Search among crystals of space group C2/m for a target bulk modulus

Which of 13 crystals of space group C2/m has a bulk modulus of 104.61 GPa, within 5.00 GPa? The search answers this by calculating one candidate at a time with rigid-ion Morse in LAMMPS.

The following table gives the mean nearest-neighbour distance of each candidate. The values come from earlier calculations.

| candidate | mean nearest-neighbour distance (Å) |
|---|---|
| Mg3MnO4 | 2.1247 |
| Sr2ZrSnO6 | 2.1592 |
| ZnSiO3 | 1.7879 |
| GeO2 | 1.8557 |
| BaCa3O4 | 2.4041 |
| Ti2SiGeO8 | 1.8654 |
| Mg2Zn2SiSnO8 | 1.9140 |
| Al4SnO8 | 1.7914 |
| Al4SiO8 | 1.7262 |
| Mg4ZrSiO8 | 1.9239 |
| Sr4GeSnO8 | 2.1056 |
| Ba4TiSnO8 | 2.2073 |
| Al4GeO8 | 1.7595 |

The choice of candidates is guided by earlier results. For crystals of space group C2/m, those with a larger mean nearest-neighbour distance mostly have a lower bulk modulus.

Candidate 1 is BaCa3O4, with a bulk modulus of 93.28 GPa. Too low a value calls for a smaller mean nearest-neighbour distance. The next candidate is Ba4TiSnO8, at 2.2073 Å. The result is 101.33 GPa. The tolerance is met. The search ends after two runs.